Calculations with r2SCAN, run in VASP 6.6.1, are used to find the pressure at which Mg2Sn (antifluorite) has a density of 3.90 g/cm³ to within 0.03 g/cm³. Calculations are restricted to 0, 2, 4, 6 and 8 GPa, with no values in between.

A first run at 6 GPa yields 4.01 g/cm³. So far the value is too high. It is known that pressure raises the density. Accordingly, 2 GPa is tried next and gives 3.76 g/cm³.

A straight line through the last two runs reaches the target at about 4.2 GPa. The nearest available setting is 4 GPa, which gives 3.89 g/cm³. The result is close enough to the target, and no further runs are needed.